## Picking out one of the crystals that contain chlorine by its mean nearest-neighbour distance

Goal: find, among 12 crystals that contain chlorine, a crystal with a mean nearest-neighbour distance of 3.3294 Å, within 0.0500 Å. We run PBEsol in VASP on one candidate at a time. We already have the mean atomic mass for every candidate, listed below.

| candidate | structure | mean atomic mass (u) |
|---|---|---|
| Mn3NCl3 | Pm-3m | 40.7 |
| Cs3RbIBrCl2 | P4/mmm | 95.2 |
| CsSrCl3 | Cm | 65.4 |
| Rb3Sb2Cl9 | P321 | 58.5 |
| Na4InBH8Cl2O8 | P-4m2 | 17.7 |
| RbInBrCl | P4mm | 78.9 |
| K4VBiCl12 | R-3m | 46.8 |
| Rb2AgSbCl6 | Fm-3m | 61.3 |
| SnBrCl | Cmmm | 78.0 |
| Li2CdCl4 | spinel | 38.3 |
| Ca2FeClO3 | P4/nmm | 31.3 |
| CsRbPbCl6 | F-43m | 70.9 |

Earlier results for crystals that contain chlorine show that those with a higher mean atomic mass mostly have a larger mean nearest-neighbour distance. We can use that to guide the choice. Starting with CsSrCl3, the result is 2.9802 Å. Too low. Next is RbInBrCl, whose mean atomic mass is higher at 78.9 u, and it gives 3.3197 Å. This one meets the target of 3.3294 Å within the tolerance, which makes it the crystal we were after.